Search among crystals of space group Pa-3 for a given bulk modulus

A crystal with a bulk modulus of 81.74 GPa (tolerance 4.00 GPa) is sought among 8 crystals of space group Pa-3. Each candidate is calculated in turn, using PBE in the unnamed code.

The table below lists the volume per atom for each candidate, as obtained in earlier calculations.

```
candidate  volume per atom (Å³)
PdSe2                    20.519
MnTe2                    24.892
RuS2                     15.022
FeS2                     13.146
MoTe2                    25.763
OsS2                     15.127
RuTe2                    22.514
PtTe2                    24.915
```

Earlier results for crystals of space group Pa-3 show that those with a larger volume per atom mostly have a lower bulk modulus. This trend, which holds for crystals of space group Pa-3, was used to guide the choice.

1. Starting with MnTe2, a bulk modulus of 46.82 GPa is obtained.
2. The value falls short of the target. A smaller volume per atom is chosen, that of PdSe2 (20.519 Å³), giving 84.13 GPa.

PdSe2 meets the target with 84.13 GPa, after two runs.